The question here is which of 8 crystals that contain potassium has a formation energy of -1.1352 eV/atom, within 0.0900 eV/atom. We calculate the formation energy for one candidate at a time, using PBE in VASP. We start from results that are already available. Earlier calculations give the following values of volume per atom for the candidates.

| candidate | volume per atom (Å³) |
|---|---|
| K2Pb2CS (P3m1) | 29.65 |
| K4SnS4 (P-43m) | 31.64 |
| K6ZnS4 (P6_3mc) | 29.64 |
| K2GaFeAs2 (Cmce) | 30.37 |
| KTlI2 (P-3m1) | 46.08 |
| KZr2BiO6 (P4/mmm) | 14.37 |
| KTa2AgO6 (P4/mmm) | 12.91 |
| KScNb2O6 (Amm2) | 13.20 |

To choose among the candidates, we relied on a trend seen in earlier results for crystals that contain potassium: a larger volume per atom mostly comes with a higher formation energy.

For KZr2BiO6, the first candidate, the calculated formation energy is -2.5425 eV/atom.

Too low, so we move to a larger volume per atom. The candidate K2Pb2CS has 29.65 Å³ and gives 0.2375 eV/atom.

Since the value is too high, the next choice is K6ZnS4, with a smaller volume per atom of 29.64 Å³. Its result is -1.0737 eV/atom.

This crystal therefore meets the requirement, which completes the search after three runs.